**Crystals that contain aluminium: screening for a target minimum optical phonon frequency**

Among 14 crystals that contain aluminium, a crystal with a minimum optical phonon frequency of 309.58 cm⁻¹ is sought, within a tolerance of 8.00 cm⁻¹. Each candidate is calculated in turn, with PBE in ABINIT 10.8.3. The table below lists the mean nearest-neighbour distance of the candidates, taken from previous calculations.

| candidate | structure | mean nearest-neighbour distance (Å) |
|---|---|---|
| GaAlN2 | P3m1 | 1.93 |
| ScAl2GaN4 | P-42m | 1.95 |
| Al2Pt | P4/mmm | 2.59 |
| Al2Ru | I4/mmm | 2.61 |
| Al2Ir | P4/mmm | 2.56 |
| GaAlSb2 | R3m | 2.69 |
| Al2PN | P3m1 | 2.04 |
| AlInP2 | P-4m2 | 2.44 |
| AlH3 | R-3c | 1.73 |
| AlB2SbP2 | P3m1 | 2.14 |
| Al4C3 | R-3m | 1.98 |
| Al2PN | P-4m2 | 2.07 |
| GaAlSb2 | P-4m2 | 2.69 |
| AlGaSbAs | P3m1 | 2.55 |

For crystals that contain aluminium, previous results indicate that the minimum optical phonon frequency is mostly lower when the mean nearest-neighbour distance is larger. This is used to order the candidates. Starting with AlInP2, the result was 101.13 cm⁻¹. The value lies below the target. The next calculation was for AlH3, which has a smaller mean nearest-neighbour distance (1.73 Å), and the result was 309.79 cm⁻¹. This identifies the crystal in question, and no further candidates were examined.